### Matching a wanted formation energy across crystals that contain niobium

We search 13 crystals that contain niobium for a formation energy of −0.909 eV/atom, allowing 0.050 eV/atom. One candidate at a time is calculated with PET-OMAD-S in UPET 0.3.1. Table: volume per atom for each candidate, taken from earlier calculations.

\begin{tabular}{lrr}
\hline
candidate & structure & volume per atom (Å³) \\
\hline
TaNb5CN5 & P3m1 & 10.64 \\
NbSiGeC & P3m1 & 16.12 \\
TiNbSi2Ge2 & F222 & 14.91 \\
Nb8C3N3 & C222 & 12.01 \\
Ta2Nb2TeC2S & Pmn2\_1 & 14.58 \\
Ti4TaNbRu6 & Amm2 & 14.61 \\
NbWSi2Ge2 & Amm2 & 14.62 \\
Nb3VC2N2 & R3m & 10.28 \\
ZrNb7N8 & Pmmm & 10.63 \\
Ta2NbSi3C6 & P3m1 & 12.21 \\
TaNbC2 & Imm2 & 11.32 \\
Ta5NbN6 & Cm & 11.26 \\
Ta2Nb4N3 & C2/m & 13.17 \\
\hline
\end{tabular}

Earlier results for crystals that contain niobium show that those with a larger volume per atom mostly have a higher formation energy. This guides the choice of the next candidate. Starting with Ta2Nb2TeC2S, the formation energy comes out as −0.332 eV/atom. This is too high, so the next candidate has a smaller volume per atom: Ta2NbSi3C6, at 12.21 Å³. It gives 0.040 eV/atom. For Ta2NbSi3C6, the result lies further from the target than before. This shows that the volume per atom does not determine everything. Since the value is too high, we choose Nb3VC2N2, whose volume per atom is smaller, at 10.28 Å³. Its result is −0.870 eV/atom. The match is within the tolerance, so the search over crystals is complete.